**A crystal with a chosen longitudinal speed of sound from among crystals of space group P-4m2 that contain sulfur**

This search covers 8 crystals of space group P-4m2 that contain sulfur and targets a longitudinal speed of sound of 4.808 km/s within 0.070 km/s. The longitudinal speed of sound is calculated for each candidate in turn, with PBEsol in the unnamed code. We start from the mean nearest-neighbour distance of the candidates, as found in earlier calculations.

| candidate | mean nearest-neighbour distance (Å) |
|---|---|
| Ga3CuP2S2 | 2.3106 |
| ZnCuS2 | 2.2548 |
| Al3CuP2S2 | 2.3117 |
| CuInS2 | 2.3344 |
| Zn6SeS5 | 2.3322 |
| Zn2SeS | 2.3590 |
| Cd6SeS5 | 2.5333 |
| Hg2TeS | 2.6372 |

We are guided by a trend from earlier results for crystals of space group P-4m2 that contain sulfur: a larger mean nearest-neighbour distance mostly comes with a lower longitudinal speed of sound.

The first result, for Cd6SeS5, is 4.063 km/s. Since the value falls short, we try Zn2SeS, whose mean nearest-neighbour distance is smaller at 2.3590 Å. It gives 4.843 km/s. With this result the crystal meets the target of 4.808 km/s, and we stop after two runs.